Here I looked for the strain along [0001] under uniaxial stress that gives GaInN2 (R3m) a phonon-limited electron mobility at 300 K across the stress of 2583 cm²/(V s), allowing a deviation of 7 cm²/(V s). All runs used PBEsol in Quantum ESPRESSO. The mobility also draws on other calculations: HSE06 bands from VASP, and GGA electron–phonon couplings from Quantum ESPRESSO. Keep in mind that we can only run the calculations at -0.5, 0, +0.5 and +1 %, so the answer has to be one of those settings.

At 0 %, the starting point, the result is 2488 cm²/(V s). Since the result falls short and one run says nothing about the direction, the next step is simply a test at +0.5 %. That gives 2547 cm²/(V s). From the last two runs, a linear estimate gives about +0.81 %. Taking the nearest available setting, +1 %, the result is 2584 cm²/(V s). That is close enough: +1 % gives 2584 cm²/(V s), and the target of 2583 cm²/(V s) is met after three runs.